Calculations with PBE0 in VASP determine at which strain along [001] under uniaxial stress the band gap of PbTiO3 (P4mm) reaches 3.571 eV, to within 0.004 eV. The geometries used here were relaxed with PBEsol in an earlier step. The accessible settings are limited to -4.5, -3, -1.5 and 0 %.

Starting at -1.5 %, the value is 3.601 eV. The value lies above the target. With one point the direction is unknown, so a second run follows at -3 %, giving 3.573 eV. This is within the tolerance, so the search ends.